Task: which of 10 crystals of space group P3m1 that contain carbon has a maximum zone-centre phonon frequency without LO shift of 585.82 cm⁻¹, within 10.00 cm⁻¹? We calculate the maximum zone-centre phonon frequency without LO shift with PET-OMat-S in UPET 0.3.1, one candidate at a time. Here is the mean nearest-neighbour distance for each candidate, taken from earlier calculations.

\begin{tabular}{lr}
\hline
candidate & mean nearest-neighbour distance (Å) \\
\hline
HfNb5Ge3C3 & 2.2935 \\
Ti4WCN4 & 2.1389 \\
HfNb3Mo2C3 & 2.1751 \\
VGeSnC & 2.1401 \\
Zr3Al2W3C4 & 2.2965 \\
Ta3Si3Ge5C & 2.3278 \\
V3WSi2C2 & 2.1774 \\
Si3GeSn2C4 & 2.0322 \\
ZrSi2SnC2 & 2.0534 \\
VGaC2 & 1.9228 \\
\hline
\end{tabular}

This rule holds for crystals of space group P3m1 that contain carbon in earlier results: if the mean nearest-neighbour distance is larger, the maximum zone-centre phonon frequency without LO shift is mostly lower. It guides the search. We start with ZrSi2SnC2. Its maximum zone-centre phonon frequency without LO shift comes out as 863.50 cm⁻¹. This is too high. So we pick a crystal with a larger mean nearest-neighbour distance: Ta3Si3Ge5C, with 2.3278 Å. It gives 526.33 cm⁻¹. A straight line through the last two results puts the target at a mean nearest-neighbour distance of about 2.2794 Å. Of the crystals left, HfNb5Ge3C3 comes nearest, with 2.2935 Å. It gives 650.89 cm⁻¹. A linear estimate from the last two results gives a mean nearest-neighbour distance of about 2.3114 Å. Among the crystals left, Zr3Al2W3C4 is nearest, at 2.2965 Å. It gives 582.91 cm⁻¹. This value is close enough to 585.82 cm⁻¹. We have found our crystal.